The elastic constant C11 of 12 crystals that contain carbon is not yet known. One with 607 GPa, within 10 GPa, is wanted. They are calculated one at a time with PBEsol in the unnamed code. The formation energy of each candidate is known from earlier calculations. The table lists it.

| candidate | formation energy (eV/atom) |
|---|---|
| Si4SnC5 (I-4) | −0.0369 |
| Ta2VCN2 (P3m1) | −0.9544 |
| W3P2C (R32) | −0.2234 |
| Si2C (Fd-3m) | 0.5906 |
| TaAlMoC (P6_3mc) | −0.3954 |
| Ti7NbC4 (R3m) | −0.6964 |
| Ta3P2C (R32) | −0.5855 |
| TaVC2 (P4/mmm) | −0.5538 |
| TiV2C2 (R-3m) | −0.7004 |
| Nb2WCN2 (P-6m2) | −0.7526 |
| SiSnC2 (P3m1) | 0.3979 |
| Ti2Mo2CN (I-4m2) | −0.6786 |

Among crystals that contain carbon, those with a higher formation energy mostly have a lower elastic constant C11. Earlier results show this. The search uses it.

The first candidate is TiV2C2. Its elastic constant C11 comes out at 460 GPa. Since this falls short of the target, the search moves to a lower formation energy. Ta2VCN2 has −0.9544 eV/atom and gives 604 GPa. This crystal is the one sought. No further candidates need checking.